## Screening crystals of space group P2/m by their refractive index

Here 9 crystals of space group P2/m are checked one at a time for a refractive index of 1.807, to within 0.030, using PBE+D3(BJ) in VASP. Earlier calculations give the band gap for each candidate:

| candidate | band gap (eV) |
|---|---|
| ScAgCl4 | 1.7 |
| Mg2Br3Cl | 4.6 |
| SnPb3I8 | 2.0 |
| AgSbBr4 | 1.4 |
| MgZnBr4 | 3.3 |
| ZnCdCl4 | 3.7 |
| SnPbI4 | 1.9 |
| MgZnH4O4 | 3.1 |
| CaMgCl4 | 5.0 |

The choice is guided by earlier results for crystals of space group P2/m. There, crystals with a larger band gap mostly had a lower refractive index.

For ScAgCl4, the first candidate, the calculation gives 1.939. That is too high, so next is a crystal with a larger band gap. This is SnPb3I8, at 2.0 eV, and it gives 2.484. The rule of thumb fails for SnPb3I8, whose result moved away from the target. The band gap is clearly not the whole story. Since the result is too high, we turn to Mg2Br3Cl, which has a larger band gap (4.6 eV). It gives 1.810. This crystal meets the target, and we stop.